Which of the crystals of two elements comes closest to the target mean nearest-neighbour distance

We set out to find which of 11 crystals of two elements has a mean nearest-neighbour distance of 2.0859 Å, within 0.0300 Å, calculating the mean nearest-neighbour distance with LDA in CP2K 2026.2 for one candidate at a time.

We started from the known mean atomic mass of all candidates, given in the table below.

| candidate | structure | mean atomic mass (u) |
|---|---|---|
| CO2 | P3_121 | 15 |
| AlCu | Pmmn | 45 |
| AlSb | Pa-3 | 74 |
| TiSe | NiAs type | 63 |
| Ga2S3 | I4_1md | 47 |
| Ni2B | I4/mcm | 43 |
| Te5Se | P1 | 119 |
| HgTe | rock salt | 164 |
| SiSn | C222 | 73 |
| ZrIn | P4/nmm | 103 |
| MnNi3 | Cu3Au type | 58 |

Among crystals of two elements, a higher mean atomic mass has generally gone together with a larger mean nearest-neighbour distance in earlier results, so the search was steered accordingly.

1. The first candidate was SiSn, whose mean nearest-neighbour distance came out as 2.6498 Å.
2. With the value above the target, we moved to Ni2B, whose mean atomic mass of 43 u is lower, and found 2.0878 Å.

The search therefore stopped with this crystal as the one being looked for.